### Sc6InN7 (C2/m): band gap controlled by shear strain between [010] and [100]

The band gap of Sc6InN7 (C2/m) is to be brought to 0.481 eV, within 0.010 eV, by varying the shear strain between [010] and [100]. Each run is a PBE calculation in ABINIT 10.8.3. The accessible settings are limited to 0, +2.25, +4.5 and +6.75 %.

At 0 % the first run gives 0.631 eV.

The value from the first run, taken at an end of the range, is too high. This leaves the settings on one side only, and +4.5 % comes next, giving 0.487 eV. The result is close enough to 0.481 eV, and the search is complete after two runs.